## Identification of a crystal with a specified density of states near the Fermi level among crystals that contain scandium

Among 9 crystals that contain scandium, a crystal with a density of states near the Fermi level of 0.193 states/eV per atom ± 0.009 states/eV per atom is sought. Candidates are calculated one after another using VASP at the PBE+rVV10L level. The crystal structures used here had previously been relaxed with PBEsol.

The table below lists the candidates together with their mean atomic mass, which is available beforehand.

```
candidate	structure	mean atomic mass (u)
La2ScTiO6	P4/mmm	46.66
ScN	rock salt	29.48
Sc2AlP3	P-6m2	34.97
Sc2AlAs3	P-6m2	56.94
Sc2AlSb3	P-6m2	80.36
La2ScRuO6	P4/mmm	51.98
Sc2AlBi3	P-6m2	123.97
ScTaGa2As2	F222	85.87
YScFe4	F-43m	59.54
```

For crystals that contain scandium, earlier results indicate that the density of states near the Fermi level is mostly higher where the mean atomic mass is higher. The candidates are chosen on this basis. A first calculation for La2ScTiO6 gave a density of states near the Fermi level of 0.413 states/eV per atom. To bring the value down, the search moved to a lower mean atomic mass: ScN, with 29.48 u, gave 0.027 states/eV per atom. Joining the last two results by a straight line, the target corresponds to a mean atomic mass of approximately 36.87 u. The calculation for Sc2AlP3, the nearest remaining candidate at 34.97 u, gave 0.186 states/eV per atom. The result lies within the tolerance, and the crystal is taken as the one that was looked for.